This record addresses the following question: which of 9 films with (111) faces has an ionisation energy of 3.5 eV, within 0.2 eV? The ionisation energy is calculated for one candidate at a time with HSE06@PBE in GPAW. The crystal structures were relaxed beforehand with PBE.

Each candidate's band gap has already been calculated. The values are given in the table below.

```
candidate      crystal structure                     film  band gap (eV)
Li2Te(111)          antifluorite                   11.3 Å            3.5
Cd3Br2F4(111)                  –  10 Å, Br at the surface            3.1
Mg2Ge(111)          antifluorite                    7.4 Å            1.1
Cd3Cl2F4(111)                  –  10 Å, Cl at the surface            4.1
Cs2PbCl6(111)              Fm-3m                   12.5 Å            2.7
SrF2(111)               fluorite                   10.1 Å            8.3
Cd3H2F4(111)                   –   10 Å, H at the surface            3.3
Rb2S(111)                      –   9 Å, Rb at the surface            2.6
Li2O(111)           antifluorite                   10.7 Å            4.3
```

In earlier results for films with (111) faces, the ionisation energy was mostly higher when the band gap was larger. This tendency is used to select among the candidates.

Li2Te(111) is taken first. Its ionisation energy comes out as 5.0 eV.

To bring the result down, a crystal with a smaller band gap is chosen, namely Rb2S(111) at 2.6 eV, and it yields 3.6 eV.

The search therefore ends with this crystal, having required two runs in total.